## Screening of crystals that contain iodine for a target maximum zone-centre phonon frequency without LO shift

The question addressed was which of 9 crystals that contain iodine attains a maximum zone-centre phonon frequency without LO shift of 300.1 cm⁻¹, within 20.0 cm⁻¹. The maximum zone-centre phonon frequency without LO shift was calculated successively for single candidates, using SevenNet-0 with SevenNet. The mean atomic mass was available for every candidate in advance and is tabulated below.

| candidate | structure | mean atomic mass (u) |
|---|---|---|
| K2CuPbI6 | Fm-3m | 111.0 |
| Bi4AsTe4I | C2/m | 154.8 |
| TiHI | P6_3/mmc | 58.6 |
| K2Au2I3Br3 | Fmm2 | 109.3 |
| Cs2CuAsI6 | Fm-3m | 116.6 |
| Cd2Ge2I3N3 | R3 | 79.3 |
| FeAsI | Pmn2_1 | 85.9 |
| Sc3C2I | P-3m1 | 47.6 |
| AlAuAsI | R3m | 106.4 |

The selection is guided by earlier results for crystals that contain iodine, in which a higher mean atomic mass mostly went with a lower maximum zone-centre phonon frequency without LO shift.

The calculations began with K2Au2I3Br3, whose maximum zone-centre phonon frequency without LO shift came out as 199.9 cm⁻¹. A result below the target was obtained, so AlAuAsI was selected, having a lower mean atomic mass of 106.4 u. The calculation gave 303.3 cm⁻¹. This crystal is therefore the one that was sought, and the search is ended.